This search looked for the biaxial strain in the (001) plane that brought the minimum direct gap of Ba2SnO4 (I4/mmm) to 3.069 eV, within 0.010 eV, using PBE calculations in FLEUR. Only -3.6, -2.4, -1.2 and 0 % were available as settings for the runs.

The starting point was −2.4 %, where the value came out as 3.007 eV.

Since the result was too low and a single run did not show the direction, 0 % was tried next. The value there was 2.876 eV.

The straight line through the two latest points met the target at about −3.5 %. At −3.6 %, the nearest available setting, the result was 3.072 eV.

Since this lay within the tolerance, the search was complete.

The table below lists all runs described above, in the order in which they were made.

| strain (%) | minimum direct gap (eV) |
|---|---|
| −2.4 | 3.007 |
| 0 | 2.876 |
| −3.6 | 3.072 |